Matching a target formation energy within crystals of space group P3m1

Which of 13 crystals of space group P3m1 has a formation energy of -0.739 eV/atom, within 0.080 eV/atom? Formation energy is calculated one candidate at a time with PBE in VASP. The table gives the volume per atom of each candidate, taken from earlier calculations.

| candidate | volume per atom (Å³) |
|---|---|
| Mg4HfGeO8 | 11.9 |
| TiVSnC | 17.3 |
| TaGe3Sn4 | 30.6 |
| Zn5BeTeS5 | 20.6 |
| MgZn2Se3 | 24.7 |
| Ti2TaCN2 | 10.5 |
| ZnAl2GeC | 17.2 |
| ZrTiN2 | 10.9 |
| SiGe5 | 23.2 |
| EuGeN2 | 16.2 |
| Cd2HgTe2S | 32.9 |
| Zr2HfTi3N6 | 10.8 |
| Ga5In3P8 | 22.9 |

The choice is guided by earlier results for crystals of space group P3m1: where the volume per atom is larger, the formation energy is mostly higher.

First candidate: Cd2HgTe2S, formation energy -0.373 eV/atom.

To bring the result down, TaGe3Sn4 was tried, having a smaller volume per atom of 30.6 Å³. It gives 0.421 eV/atom.

Against the rule of thumb, TaGe3Sn4 lies further from the target. Volume per atom is not the whole story. Continuing. To bring the result down, Zn5BeTeS5 was tried, having a smaller volume per atom of 20.6 Å³. It gives -0.735 eV/atom.

This crystal meets the target of -0.739 eV/atom within tolerance. Search ends.